Among 13 crystals of space group P-3m1, the search is for a crystal with a Debye temperature of 251 K, within 20 K, and the candidates are taken one by one and calculated with PET-OMat-S using UPET. For each of the candidates, the mean nearest-neighbour distance is known from previous calculations, as summarised in the table that follows.

| candidate | mean nearest-neighbour distance (Å) |
|---|---|
| Cd2SnS3 | 2.792 |
| BaCaLi2Bi2 | 3.091 |
| VWN2 | 2.112 |
| HfNbN2 | 2.236 |
| CuPdSn2 | 2.696 |
| Co3Ni2 | 2.467 |
| Sc2AlN3 | 2.173 |
| Sc2ZrN3 | 2.263 |
| HfTi2C3 | 2.212 |
| ZrTa5C6 | 2.244 |
| ZrHfTaN3 | 2.241 |
| NiCuTe2 | 2.678 |
| CoCuSn2 | 2.584 |

Previous results for crystals of space group P-3m1 suggest an opposing trend: where the mean nearest-neighbour distance is larger, the Debye temperature is mostly lower, and the search draws on this. Starting with Sc2ZrN3, the calculation gives a Debye temperature of 785 K. The result lies above the target, so the next candidate should have a larger mean nearest-neighbour distance. This is BaCaLi2Bi2, whose mean nearest-neighbour distance is 3.091 Å, and it yields 214 K. The result is too low, so a candidate with a smaller mean nearest-neighbour distance is needed, and Cd2SnS3, at 2.792 Å, gives 260 K. This is accordingly the crystal that the search set out to find.